Finding a crystal with the right shear modulus among crystals of space group Immm

We have 15 crystals of space group Immm, and we want the one whose shear modulus comes to 57 GPa, give or take 6 GPa. Each candidate gets its own PET-OMat-S calculation in UPET.

From earlier calculations, we already know the mean nearest-neighbour distance of each candidate:

| candidate | mean nearest-neighbour distance (Å) |
|---|---|
| Ta2MoSi6 | 2.6504 |
| SrY2CoO5 | 2.2119 |
| Mg5Cd2Se7 | 2.7715 |
| ZrHf4N5 | 2.2559 |
| Ti2NbN3 | 2.1248 |
| TaFe2B4 | 1.9421 |
| Zr3CN2 | 2.3080 |
| ScMn2S3 | 2.5768 |
| Ta2VC3 | 2.1772 |
| FeCo4 | 2.4771 |
| Co2PtSi6 | 2.3445 |
| CoPd2Si6 | 2.3667 |
| V2MoSnO8 | 1.9729 |
| Sc2AlN3 | 2.1396 |
| Cu3BrCl2 | 2.5303 |

Earlier results for crystals of space group Immm show that those with a larger mean nearest-neighbour distance mostly have a lower shear modulus, and we use this to guide the choice. Starting with Sc2AlN3, the shear modulus is 146 GPa. Too high. Cu3BrCl2, whose mean nearest-neighbour distance is 2.5303 Å, is larger in mean nearest-neighbour distance and gives 10 GPa. If we draw a straight line through the last two points, the target sits near a mean nearest-neighbour distance of 2.3953 Å. The nearest remaining candidate is CoPd2Si6, at 2.3667 Å, which gives 18 GPa. This is below the target. The next crystal is SrY2CoO5, whose mean nearest-neighbour distance of 2.2119 Å is smaller. It gives 54 GPa. So SrY2CoO5 is our crystal, with 54 GPa, close enough to 57 GPa. We needed four runs.